### Which of the crystals that contain tin meets a set mean nearest-neighbour distance

Which of 11 crystals that contain tin has a mean nearest-neighbour distance of 2.5712 Å, within 0.0200 Å? We calculate the mean nearest-neighbour distance one candidate at a time with PBE in VASP 6.6.1. Known values of mean atomic mass for all candidates:

| candidate | mean atomic mass (u) |
|---|---|
| BaSrHfSnO6 (P4_2/m) | 61.8 |
| FePdSn2 (P6/mmm) | 99.9 |
| PbSnS2 (R-3m) | 97.5 |
| ScSn3N4 (Pm-3m) | 57.1 |
| TiNbSn2O6 (P4/mmm) | 47.4 |
| Ni3Sn (P6_3/mmc) | 73.7 |
| Cu3Pd3Sn2 (R-3m) | 93.4 |
| CoRu2Sn (Heusler) | 94.9 |
| PdPtSnBi (P3m1) | 157.3 |
| Li2Au2Sn2Sb3As (Fmm2) | 108.5 |
| In2Au3Pd3Sn (P3m1) | 139.8 |

Guiding the search is a trend seen earlier in crystals that contain tin, whose members with a higher mean atomic mass mostly show a larger mean nearest-neighbour distance.

Starting from Li2Au2Sn2Sb3As, the calculated mean nearest-neighbour distance is 2.7073 Å. Too high. Moving to a lower mean atomic mass, we try Cu3Pd3Sn2 (93.4 u) and get 2.6582 Å. A straight line through the last two results puts the target at a mean atomic mass of about 66.6 u. Of the candidates left, BaSrHfSnO6 comes nearest with 61.8 u, and it gives 2.2158 Å. Too low. Moving to a higher mean atomic mass, we try Ni3Sn (73.7 u) and get 2.5709 Å. That matches the target of 2.5712 Å, and the search among crystals stops here.